This page tracks a search through 12 crystals that contain nitrogen for a mean nearest-neighbour distance of 1.532 Å within 0.030 Å, with each candidate calculated separately in UPET 0.3.1 at the PET-OMat-S+D3(BJ) level. Each candidate's mean atomic mass is known in advance, as shown in the following table.

| candidate | structure | mean atomic mass (u) |
|---|---|---|
| Hg2BrN | R3m | 124 |
| AlB5AsN5 | Cm | 19 |
| H6CNF | R3m | 6 |
| Sc3AlN4 | C2/m | 27 |
| Ga3As2N | I-4m2 | 62 |
| YSc2InN4 | Pmm2 | 44 |
| Al3NO3 | R-3m | 20 |
| YAl5N6 | P-3m1 | 26 |
| Sc3InN4 | Cmmm | 38 |
| MgPbN2 | R-3m | 65 |
| Si2Ge3SnN8 | Pm | 36 |
| GaInN2 | R3m | 53 |

Earlier results for crystals that contain nitrogen show that those with a higher mean atomic mass mostly have a larger mean nearest-neighbour distance, and this guides which candidate to try next.

For YSc2InN4, the first candidate, the calculation yields 2.265 Å. The target lies below this value. The next crystal should have a lower mean atomic mass, and H6CNF, at 6 u, is chosen. Its result is 1.134 Å. From a straight line through the previous two points, the target should correspond to a mean atomic mass near 19 u. AlB5AsN5, with 19 u, is the closest candidate left and comes out at 1.533 Å. With this result the search is complete, as this crystal is the one we set out to find.